### The biaxial strain in the (001) plane that gives Al2GaAsP2 (Cm) a chosen density

The task is to find a biaxial strain in the (001) plane for Al2GaAsP2 (Cm). At that biaxial strain in the (001) plane, the density should be 3.216 g/cm³, within 0.008 g/cm³. Calculations with PBE in VASP 6.6.1 answer this. The settings at which a calculation may be performed are restricted to 0, +1, +2 and +3 %.

Start at 0 %. The result is 3.319 g/cm³.

So far the result was too high. It is known that stretching a crystal usually lowers its density. That pointed to +2 % as the next setting. The run gave 3.216 g/cm³. The target is met within the tolerance. That ends the search after two runs.